# Finding the strain along [11-20] under uniaxial stress that gives MoTe2 (P6_3/mmc) a chosen density

Using vdW-DF-cx in SIESTA 5.4.2, we search for the strain along [11-20] under uniaxial stress at which the density of MoTe2 (P6_3/mmc) equals 7.694 g/cm³, give or take 0.009 g/cm³. Calculations are available only at -2, -1, 0, +1 and +2 %, so the answer has to be one of these settings.

The search opens with a run at 0 %, which gives 7.635 g/cm³.

Because stretching a crystal usually lowers its density and the current value is too low, the search moves to -2 %. The result there is 7.722 g/cm³.

From a straight line through the two latest points, the target should lie at roughly -1.4 %. A run at -1 %, the nearest setting to this, yields 7.677 g/cm³.

Neither -2 % nor -1 % gives a result within the tolerance, although 7.694 g/cm³ lies between their results and the two are adjacent settings. The best we can report is -1 %, with 7.677 g/cm³. A linear estimate places the target near -1.4 %.